The aim is to find the pressure that brings the lattice parameter c of SnTeS (P3m1) to 23.13 Å, within 0.07 Å. We answer this with PBE+D3(BJ) in CP2K. The available settings are limited to 0, 2, 4 and 6 GPa.

The first run, at 0 GPa, gives 23.81 Å.
The current value is too high. Since pressure usually shortens the lattice parameters, the next run uses 2 GPa and gives 23.10 Å.
The search therefore ends after two runs, since the result falls within the tolerance.
Interpolating between the runs, we estimate that exactly 23.13 Å is reached at about 1.92 GPa.